Among 12 crystals of four elements, the one with a band gap of 4.07 eV, within 0.10 eV, is sought. The band gap is calculated for one candidate at a time, with HSE06 in Quantum ESPRESSO. For the structures, an earlier relaxation with PBEsol was used.

The candidates are listed below, with their known mean atomic mass.

```json
[
  {"candidate": "LuScSi2O7", "structure": "C2", "mean atomic mass (u)": 35.28},
  {"candidate": "CaCdB4H16", "structure": "Cmm2", "mean atomic mass (u)": 9.63},
  {"candidate": "Zr2HfTiO8", "structure": "C222", "mean atomic mass (u)": 44.73},
  {"candidate": "NaLiNb2O6", "structure": "R3", "mean atomic mass (u)": 31.17},
  {"candidate": "La2YCu3O6", "structure": "C2/m", "mean atomic mass (u)": 54.45},
  {"candidate": "Ba2CdWO6", "structure": "Fm-3m", "mean atomic mass (u)": 66.69},
  {"candidate": "Sr2HfTiO6", "structure": "P4/mmm", "mean atomic mass (u)": 49.76},
  {"candidate": "Cs2LiLaCl6", "structure": "Fm-3m", "mean atomic mass (u)": 62.44},
  {"candidate": "Na2CrNiF7", "structure": "Imma", "mean atomic mass (u)": 26.33},
  {"candidate": "LaScBr4Cl2", "structure": "Pm", "mean atomic mass (u)": 71.80},
  {"candidate": "K2PdBrCl3", "structure": "Amm2", "mean atomic mass (u)": 52.98},
  {"candidate": "ScAl2B3N6", "structure": "P31m", "mean atomic mass (u)": 17.95}
]
```

Among crystals of four elements, a higher mean atomic mass has mostly been found together with a smaller band gap. The choice of candidates is guided by this.

1. The search begins with Cs2LiLaCl6. It gives 6.35 eV.
2. The value is too high. The next candidate, LaScBr4Cl2, has a higher mean atomic mass (71.80 u). For it, 3.53 eV is obtained.
3. The last two results are joined by a straight line. It meets the target near a mean atomic mass of 70.01 u. So Ba2CdWO6 is taken, at 66.69 u, and gives 4.04 eV.

This crystal meets the requirement. The search is finished after three runs.